### Target longitudinal speed of sound in crystals that contain lanthanum

The question is which of 15 crystals that contain lanthanum reaches a longitudinal speed of sound of 3.90 km/s, with a tolerance of 0.10 km/s. Candidates are calculated individually with MACE-MPA-0 in MACE 0.3.16.

The candidates and their known mean atomic mass are as follows.

```
candidate,structure,mean atomic mass (u)
LaLuTa2O8,C2,67
La3Lu4YO12,Pm,70
LaYGa2O6,P4/mmm,46
LaBi,rock salt,174
LaAlO3,cubic perovskite,43
LaCeZn17,R3m,73
LaScSi2O7,C2,32
LaLuO3,P6_3/mmc,72
La3ScO6,R3,56
RbLaAu4O8,I-4,81
La2ScGaO6,Fm-3m,49
LaYNb2O8,C2,45
KLaHf2Se6,P4/mmm,101
La2CdS4,spinel,74
La4ZrSi2O12,R-3,47
```

The candidates are crystals that contain lanthanum. For such crystals that contain lanthanum, earlier results link a higher mean atomic mass with a lower longitudinal speed of sound in most cases. The choice relies on this link. The search starts with La3Lu4YO12, which gives 5.39 km/s. To bring the value down, KLaHf2Se6 is calculated next, with a higher mean atomic mass of 101 u. It yields 3.87 km/s. This crystal meets the target, which ends the search.